## What biaxial strain in the (001) plane gives HfO2 (Pnma) the band gap we want?

At which biaxial strain in the (001) plane does the band gap of HfO2 (Pnma) reach 5.045 eV, give or take 0.007 eV? Calculations with HSE06 in the unnamed code can answer that. Results can be obtained for -2.4, -1.2, 0, +1.2 and +2.4 % and nothing in between.

To begin with, a run at 0 % gives 5.012 eV. That lies below the target. To see which way to go, a second run is made at −2.4 %, and it gives 4.947 eV. A straight line through the last two runs reaches the target at about +1.2 %. The nearest available setting is +1.2 %, which gives 5.046 eV. This is close enough to the target of 5.045 eV, and the search stops.

For reference, here are all the runs, in the order they were carried out.

| strain (%) | band gap (eV) |
|---|---|
| 0 | 5.012 |
| −2.4 | 4.947 |
| 1.2 | 5.046 |